## Solution sheet: elastic constant C11 of crystals that contain oxygen

Goal: an elastic constant C11 of 342.02 GPa, within 10.00 GPa. Candidates: 16 crystals that contain oxygen. Method: r2SCAN in VASP, one candidate per run. Earlier calculations give the formation energy of each candidate. The table lists them.

| candidate | structure | formation energy (eV/atom) |
|---|---|---|
| CaTaNO2 | P4/mmm | −2.559 |
| SnO2 | P4_2/mnm | −1.902 |
| NbO2 | rutile | −2.800 |
| ZrO2 | P4_2/nmc | −3.777 |
| Ba2TiPbO6 | P4mm | −2.674 |
| ThSiO4 | I4_1/amd | −3.677 |
| Al2O3 | R-3c | −3.375 |
| Ba2TiPbO6 | Fm-3m | −2.700 |
| BaTaO3 | cubic perovskite | −3.137 |
| Bi2TeO2 | I4/mmm | −0.978 |
| SiO2 | rutile | −2.918 |
| KTaO2 | P6_3/mmc | −2.313 |
| PbZrO3 | cubic perovskite | −2.711 |
| HfTiPb2O6 | Fm-3m | −2.714 |
| CuAgBi2O4 | P-6m2 | −0.855 |
| MgO | zinc blende | −2.887 |

The rule for crystals that contain oxygen is simple. A higher formation energy mostly comes with a lower elastic constant C11. So formation energy guides the search.

NbO2 is calculated first. Its elastic constant C11 is 354.83 GPa. Above the target. The next candidate, Ba2TiPbO6 (Fm-3m), has a higher formation energy of −2.700 eV/atom. It gives 268.31 GPa. That is too low. So a crystal with a lower formation energy is next: HfTiPb2O6, with −2.714 eV/atom. It gives 345.23 GPa. So this is the crystal we wanted. It meets 342.02 GPa.